### Crystal selection by lattice parameter a among crystals with the half-Heusler structure

This search determines which of 12 crystals with the half-Heusler structure reaches a lattice parameter a of 5.79 Å within 0.03 Å. The lattice parameter a is obtained with PBEsol in VASP, for one candidate per run.

Known values of mean atomic mass for all candidates:

\begin{tabular}{lr}
\hline
candidate & mean atomic mass (u) \\
\hline
VFeP & 46 \\
NbGaPt & 119 \\
DyNiSb & 114 \\
TaIrSn & 164 \\
TaPtSi & 135 \\
LiTlC & 74 \\
AlCoRu & 62 \\
InAgAu & 140 \\
MgNiSb & 68 \\
LuCdSn & 135 \\
TiCuPt & 102 \\
ZrPdGe & 90 \\
\hline
\end{tabular}

Earlier results for crystals with the half-Heusler structure show that those with a higher mean atomic mass mostly have a larger lattice parameter a. This guides the choice of candidates.

The search begins with VFeP, which gives 5.28 Å. To raise the result, ZrPdGe is chosen, whose mean atomic mass is higher (90 u). Its value is 6.09 Å. The two most recent results, on a straight line, reach the target at a mean atomic mass of approximately 74 u. Calculated next: LiTlC (74 u), with 5.52 Å. The search ends here without a candidate. According to the rule that guided it and the values computed so far, the wanted crystal would have a mean atomic mass from 74 u to 90 u, and none of the candidates not yet computed lies in that interval. Of the crystals computed, LiTlC came closest, at 5.52 Å.